### Which of the crystals that contain yttrium has the required effective electron mass

Using SCAN in VASP, we calculate the effective electron mass of 13 crystals that contain yttrium one by one until we find a value within 0.04 mₑ of 0.47 mₑ. Structural relaxation was done separately, with r2SCAN, ahead of the calculations reported here.

The minimum direct gaps of the candidates, known from earlier calculations, are as follows:

\begin{tabular}{lrr}
\hline
candidate & structure & minimum direct gap (eV) \\
\hline
Y2Sc2AlN5 & C2/m & 1.4 \\
Y2Sc2GaN5 & C2/m & 1.6 \\
LaLu2YO6 & P4/mmm & 1.5 \\
YSc2AlN4 & C2/m & 1.7 \\
LaYSc2O6 & P4/mmm & 3.0 \\
Y2Si2O7 & C2/m & 5.4 \\
Y2Sc3Al3N8 & Cm & 1.6 \\
LaYIn2O6 & P4/mmm & 2.5 \\
YSc4N5 & R-3m & 1.2 \\
Y2TaNbO8 & P2 & 4.3 \\
LaYO3 & P3m1 & 4.3 \\
YScAl4N6 & Cm & 2.1 \\
La3YO6 & Pm & 4.4 \\
\hline
\end{tabular}

Among crystals that contain yttrium, a larger minimum direct gap has mostly gone with a larger effective electron mass in earlier results, and this guides which candidate to try next.

We start with Y2TaNbO8. It gives 3.96 mₑ.

To bring the value down toward the target, we try a smaller minimum direct gap. YSc4N5, at 1.2 eV, gives 0.23 mₑ.

According to a straight line through the two most recent results, the target corresponds to a minimum direct gap of about 1.4 eV. The candidate closest to this value is Y2Sc2AlN5, with 1.4 eV, and it produces 0.30 mₑ.

That is below the target, so the next candidate should have a larger minimum direct gap: Y2Sc2GaN5, whose minimum direct gap is 1.6 eV. It gives 0.34 mₑ.

Since the value is too low, the next choice is YSc2AlN4, whose minimum direct gap of 1.7 eV is larger. It yields 0.32 mₑ.

The result for YSc2AlN4 moved away from the target, against the rule of thumb, so minimum direct gap is not all that counts. The search continues. To bring the value up toward the target, we try a larger minimum direct gap. YScAl4N6, at 2.1 eV, gives 0.44 mₑ.

YScAl4N6, at 0.44 mₑ, is close enough to 0.47 mₑ, and the search ends.